This section records a search among 8 crystals of space group P-4m2 that contain tellurium for one with a band gap of 1.42 eV, within 0.06 eV. Each candidate was calculated in turn with PBEsol in GPAW 26.7.0. The crystal structures come from an earlier relaxation with PBE.

The known mean atomic mass of the candidates is as follows.

```
candidate,mean atomic mass (u)
Hg2TeS,140.21
Be2TeS,44.42
HgCdTe2,142.05
ZnCdTe2,108.25
MgZnTe2,86.22
MgCdTe2,97.98
Cd2TeS,96.12
Mg2TeS,52.07
```

I relied on a trend seen in earlier results for crystals of space group P-4m2 that contain tellurium: where the mean atomic mass is higher, the band gap mostly falls.

1. A first run for HgCdTe2 gives 0.00 eV.
2. The result lies below the target, so the next candidate was Mg2TeS, with a lower mean atomic mass of 52.07 u. Its result is 1.56 eV.
3. That is too high, so I turned next to a crystal with a higher mean atomic mass: MgZnTe2, whose mean atomic mass is 86.22 u. It gives 1.39 eV.

This crystal is the one I was looking for.